We search 10 crystals of space group P3m1 for a band gap of 1.9 eV, within 0.1 eV, calculating one candidate at a time with r2SCAN+SOC in VASP. All structures here are relaxed beforehand with PBEsol.

For each candidate, the table gives the known mean atomic mass.

| candidate | mean atomic mass (u) |
|---|---|
| ScInN2 | 46.95 |
| Al2GaN3 | 27.62 |
| Al2InN3 | 35.13 |
| GeSn | 95.67 |
| GdLuO3 | 76.04 |
| ScAl2N3 | 23.49 |
| ScAlN2 | 24.99 |
| PtTeSe | 133.88 |
| ScGaN2 | 35.67 |
| SiGe5 | 65.21 |

Earlier results for crystals of space group P3m1 show that those with a higher mean atomic mass mostly have a smaller band gap. We use this to guide the choice.

The first candidate is GeSn. It gives 0.0 eV.

Too low. A lower mean atomic mass should help, so we try SiGe5 (65.21 u) and get 0.6 eV.

Since the value lies below the target, we move to a lower mean atomic mass and take ScGaN2, at 35.67 u. It yields 2.6 eV.

A straight line through the last two results puts the target at a mean atomic mass of about 46.01 u. Of the candidates left, ScInN2 comes nearest (46.95 u), and it gives 1.9 eV.

That value matches the target, 1.9 eV, and the search ends after four runs.